In this example we ask at which pressure the density of Si6GeSn (R3m) reaches 3.32 g/cm³, within 0.01 g/cm³. We answer the question with calculations using PBE in GPAW. In the present case, a calculation can be run at 0, 1, 2 and 3 GPa only.

At 1 GPa, the calculated value is 3.36 g/cm³. The value so far is too high. We know that pressure raises the density, so the next setting to try is 0 GPa. It gives 3.32 g/cm³. At 0 GPa we obtain 3.32 g/cm³, which is within the tolerance. The search is complete after two runs.